Which of 11 crystals of the CsCl type has an elastic constant C44 of 50 GPa, within 2 GPa? The elastic constant C44 is calculated for one candidate at a time with EAM in LAMMPS.

The following table gives the mean nearest-neighbour distance of the candidates, taken from earlier calculations.

```
candidate  mean nearest-neighbour distance (Å)
CoMo                                     2.611
WMo                                      2.744
TaMo                                     2.790
TaCu                                     2.663
TiCu                                     2.672
MgAg                                     2.945
TiNi                                     2.639
AlPt                                     2.716
TiPt                                     2.787
CoCu                                     2.476
TiPd                                     2.793
```

For crystals of the CsCl type, earlier results give a useful rule: when the mean nearest-neighbour distance is larger, the elastic constant C44 is mostly lower. The choice below follows this rule.

Candidate 1 is TiNi, with a calculated elastic constant C44 of 93 GPa.

This is too high, so the next candidate should have a larger mean nearest-neighbour distance. We take TiPd, whose mean nearest-neighbour distance is 2.793 Å. It gives 82 GPa.

The result is above the target. The next choice is a crystal with a larger mean nearest-neighbour distance: MgAg, at 2.945 Å. It gives 51 GPa.

The value is within the tolerance. This crystal is therefore the one sought, and the search ends after three runs.